Among 9 crystals that contain tin, the aim is to find one with a maximum atomic spin moment of 2.17 μB, within 0.10 μB. The maximum atomic spin moment is calculated with MS2 in VASP, one candidate at a time. Before these calculations, all structures had been relaxed with PBE. The starting point is the density of states near the Fermi level of each candidate, taken from earlier calculations. The table lists them.

| candidate | structure | DOS within 0.2 eV of the Fermi level (states/eV per atom) |
|---|---|---|
| InCoAu2Sn | P3m1 | 0.5 |
| MnInNiSn | F-43m | 0.4 |
| MnAlNiSn | F-43m | 0.5 |
| TiSiSnC | P3m1 | 0.6 |
| TiSn | P-3m1 | 0.8 |
| VSiSnC | P3m1 | 0.3 |
| V3Ge2Sn2C3 | P3m1 | 0.6 |
| FeCu2SnSe4 | I-42m | 0.1 |
| MnGaNiSn | F-43m | 0.4 |

For crystals that contain tin, the maximum atomic spin moment has mostly decreased as the density of states near the Fermi level increased in earlier results. The choice of the next candidate follows this pattern.

The calculation begins with V3Ge2Sn2C3 and yields 1.86 μB.

The result is below the target. Moving to a lower density of states near the Fermi level leads to InCoAu2Sn, whose density of states near the Fermi level is 0.5 states/eV per atom. The calculation gives 2.10 μB.

This crystal is therefore the one sought, and the search ends.